Task for NiPtGe2 (Pmc2_1): tune the strain along [010] under uniaxial stress until the uniaxial stress hits -1.7 GPa, within 0.3 GPa. All runs use PBEsol in VASP. The setup allows runs at -2.4, -1.2, +1.2 and +2.4 % and at no other settings.

At +1.2 % the calculation returns 1.7 GPa. So far the value is too high, and more stretching needs more tensile stress. This points to -2.4 % as the next setting. It gives -3.4 GPa. From the last two runs a straight line gives roughly -1.2 %. We take -1.2 % as the nearest setting. Result: -1.7 GPa. That lies close enough to -1.7 GPa, and the search ends after three runs.

Below, every run from this note appears in the order of execution.

```
strain (%)  uniaxial stress (GPa)
1.2                           1.7
-2.4                         -3.4
-1.2                         -1.7
```